**Search among crystals that contain cadmium for a given lattice thermal conductivity at 300 K**

The aim was to find which of 13 crystals that contain cadmium had a lattice thermal conductivity at 300 K of 8.6 W/(m K), within 0.5 W/(m K). The lattice thermal conductivity at 300 K was calculated with PET-OMat-S+D3(BJ) in UPET, one candidate at a time. Each candidate was listed with its mean atomic mass, which was known beforehand.

| candidate | mean atomic mass (u) |
|---|---|
| Zn3CdS4 (P-4m2) | 55 |
| BaCd2P2 (P-3m1) | 85 |
| Zn3CdO4 (P-4m2) | 47 |
| CdCl2 (R-3m) | 61 |
| Zn2CdSe2S (Imm2) | 72 |
| Be3CdSe4 (P-43m) | 57 |
| ZnCdTe2 (P-4m2) | 108 |
| Zn3CdSe4 (Pmm2) | 78 |
| Zn3CdO4 (Pmm2) | 47 |
| CdSiAs2 (I-42d) | 73 |
| Cd3TeS2 (P3m1) | 88 |
| BeCdSe2 (P-4m2) | 70 |
| Zn2CdSe3 (P3m1) | 80 |

Earlier results for crystals that contain cadmium had shown that those with a higher mean atomic mass mostly had a lower lattice thermal conductivity at 300 K. This guided the choice of candidates.

Calculation began with BeCdSe2, whose lattice thermal conductivity at 300 K came out at 10.1 W/(m K). The result exceeded the target, and CdSiAs2, whose mean atomic mass was 73 u, was chosen for its higher mean atomic mass. It gave 5.8 W/(m K). Since the value was below the target, the search moved to a lower mean atomic mass with Zn2CdSe2S, at 72 u, which gave 8.8 W/(m K). This was the crystal that had been looked for, and the search ended.